The search covers 11 crystals that contain silicon. The target is a minimum direct gap of 1.1 eV with a tolerance of 0.2 eV, and each candidate is calculated singly with HSE06 in Quantum ESPRESSO 7.5. The geometries used here come from an earlier relaxation with PBE.

The mean atomic mass of each candidate needs no new calculation. It is given in the table below.

```
candidate     structure  mean atomic mass (u)
TiSi5C6            P3m1                  21.7
TiSiC2           P6_3mc                  25.0
SiC                R-3m                  20.0
HfSi2O6            C222                  36.7
TiSiS4               P2                  34.0
SiC                P3m1                  20.0
SiC            wurtzite                  20.0
MoSi2            P6_222                  50.7
Cr2MoSi6           C222                  40.9
VCoSi      half-Heusler                  46.0
TiSiO4               P2                  23.3
```

Earlier work on crystals that contain silicon links the mean atomic mass to the minimum direct gap inversely. Where the mean atomic mass is higher, the minimum direct gap mostly falls. This guides the selection.

First, TiSi5C6 is examined. Its minimum direct gap is 2.2 eV.

The result is above the target. Moving to a higher mean atomic mass leads to TiSiC2, whose mean atomic mass is 25.0 u. The calculation gives 1.9 eV.

A linear estimate based on the two most recent results suggests a mean atomic mass of about 33.8 u. The nearest remaining crystal is TiSiS4, whose mean atomic mass is 34.0 u. It gives 1.8 eV.

Too high a value calls for a higher mean atomic mass. The candidate HfSi2O6, with 36.7 u, is calculated next and gives 6.8 eV.

With HfSi2O6, the value moved away from the target instead of toward it. The mean atomic mass does not account for everything. The search is continued. Since the result is too high, a candidate with a higher mean atomic mass is chosen. MoSi2 has a mean atomic mass of 50.7 u and gives 1.1 eV.

This is the crystal that was looked for. No further candidate needs to be examined.